We want the strain along [100] under uniaxial stress at which MgZnCd2Se4 (Amm2) has a band gap of 0.96 eV. A tolerance of 0.01 eV is allowed. The runs use PBE+D3(BJ) in GPAW. Before these calculations, the structures had been relaxed with PBEsol. Only -3.6, -2.4, -1.2 and 0 % can be used as settings.

First run: 0 %. Result: 1.09 eV. The first run used the setting at one end of the range, and its value came out too high. Only settings on one side remain, so -2.4 % is next. It gives 1.01 eV. The last two runs define a straight line. It meets the target at roughly -3.9 %. At -3.6 %, the nearest setting, we get 0.96 eV. This is within the tolerance. The search ends after three runs.

For reference, the full list of runs follows. They are in the order they were done.

```
strain (%)  band gap (eV)
0                    1.09
-2.4                 1.01
-3.6                 0.96
```